We run GPAW with PBEsol at several values of the biaxial strain in the (001) plane until the mean nearest-neighbour distance of K3TeF (Pm-3m) lies within 0.003 Å of 2.824 Å. We restrict the calculations to the settings -2.4, -1.2, 0, +1.2 and +2.4 %, since the setup admits no others.

At −2.4 %, the first calculation yields 2.774 Å. The current value is too low. Since stretching a crystal usually moves its atoms apart, the search moves to 0 %, which gives 2.823 Å. With this result inside the tolerance around the target of 2.824 Å, the search concludes after two runs.